We are looking for a crystal among 11 crystals that contain silicon whose estimated Vickers hardness is 9.43 GPa, to within 0.50 GPa. Each candidate is calculated with PET-OMAD-S in UPET, one after the other. Earlier calculations already give the bulk modulus for every candidate. These values are collected here.

| candidate | bulk modulus (GPa) |
|---|---|
| Si3Ge5Sn2 (R3m) | 62.0 |
| Si4Ge3SnC2 (Cm) | 101.4 |
| Si3GeC2 (C222_1) | 148.2 |
| Si5Ge5Sn2 (Cm) | 66.8 |
| Si14GeC (P-42m) | 96.3 |
| Si5C (I-4m2) | 112.6 |
| Si9Ge (Imm2) | 85.5 |
| SiSn3 (P-4m2) | 47.2 |
| Si2Ge3Sn (Pmn2_1) | 65.2 |
| Si8GeC (Imm2) | 99.0 |
| Si5C3 (P-43m) | 159.4 |

For crystals that contain silicon, previous results suggest that the bulk modulus and the estimated Vickers hardness tend to rise together: a higher bulk modulus mostly means a higher estimated Vickers hardness. The search makes use of this.

We started with Si5C3, which gives 16.12 GPa. The result is above the target, which points to a crystal with a lower bulk modulus. Next is Si5C (112.6 GPa), giving 9.44 GPa. This crystal meets the target within the tolerance, so no further candidates were needed after two runs.